**Strain along [010] under uniaxial stress required for a target transverse strain in Cu2Ag10Sn3Sb (Pm)**

At which strain along [010] under uniaxial stress does the transverse strain of Cu2Ag10Sn3Sb (Pm) reach −0.628 %, within 0.060 %? This is answered with PBEsol calculations in the unnamed plane-wave code. The available settings are limited to -1.6, -0.8, +0.8 and +1.6 %.

Run 1 at −1.6 % yields 0.653 %.

Current result: too high. Because a crystal that is stretched in one direction usually shrinks across it, the search moves to −0.8 %. Result: 0.321 %.

A straight line through the last two runs reaches the target at about +1.49 %. The nearest available setting, +1.6 %, gives −0.621 %.

The target is −0.628 %, and this result is within tolerance. The search ends after three runs.

The table gives every run in chronological order.

| strain (%) | transverse strain (%) |
|---|---|
| −1.6 | 0.653 |
| −0.8 | 0.321 |
| 1.6 | −0.621 |